**Finding a target band gap among crystals that contain sulfur**

We search 15 crystals that contain sulfur for a band gap of 1.7 eV, within 0.1 eV. The calculations use GLLB-SC in GPAW. One candidate is done at a time. A relaxation with r2SCAN preceded these calculations.

The mean atomic mass of each candidate is already known:

\begin{tabular}{lrr}
\hline
candidate & structure & mean atomic mass (u) \\
\hline
SrS2 & I4/mmm & 51 \\
Bi4SeS3I4 & Pm & 127 \\
Zn3Se2S & Cmc2\_1 & 64 \\
Ge2SnS3 & Cm & 60 \\
Al2CdS4 & I-4 & 42 \\
BeCdSeS & Pmm2 & 58 \\
GaInS3 & C2/m & 56 \\
Mg2SeS & P4/mmm & 40 \\
Mg3Zn3Cd2S8 & Cmm2 & 47 \\
CdHgS2 & Cm & 94 \\
Mg3ZnCd2Se3S3 & Cm & 58 \\
Zn4TeSe2S & Cm & 72 \\
Mg3Zn4HgS8 & R3m & 49 \\
ZnHgS2 & R3m & 83 \\
BeCd5SeS5 & Cm & 68 \\
\hline
\end{tabular}

Among crystals that contain sulfur, earlier results link the two properties. When the mean atomic mass is higher, the band gap is mostly smaller. The choice follows this.

First candidate: Mg3ZnCd2Se3S3, giving 3.2 eV. The last result is too high. So a crystal with a higher mean atomic mass is next: ZnHgS2, with 83 u. It gives 1.2 eV. The last two results define a straight line. It meets the target near a mean atomic mass of 77 u. Closest left: Zn4TeSe2S, at 72 u, giving 1.6 eV. That is close enough to 1.7 eV. This crystal is the answer.